Here I determine, with PET-OMat-S calculations in UPET 0.3.1, the share of Sc replaced by Ga at which ScAlN2 (R-3m) has a volume per atom of 9.08 Å³ within 0.05 Å³. Only the settings 0, 25, 50, 75 and 100 % can be calculated here.

My first run is at 50 % and yields 9.57 Å³. As the value is too high and one run leaves the direction open, my second run is at 25 %, with 9.78 Å³. The last step went the wrong way, so I go to 75 % instead, which gives 9.33 Å³. I move further in the same direction to 100 %, since the last step was not enough. This gives 9.07 Å³. That is close enough to the target of 9.08 Å³, and the search ends here.

The following table gives every run from the steps above, listed in the order I ran them.

```json
[
  {"share replaced (%)": 50, "volume per atom (Å³)": 9.57},
  {"share replaced (%)": 25, "volume per atom (Å³)": 9.78},
  {"share replaced (%)": 75, "volume per atom (Å³)": 9.33},
  {"share replaced (%)": 100, "volume per atom (Å³)": 9.07}
]
```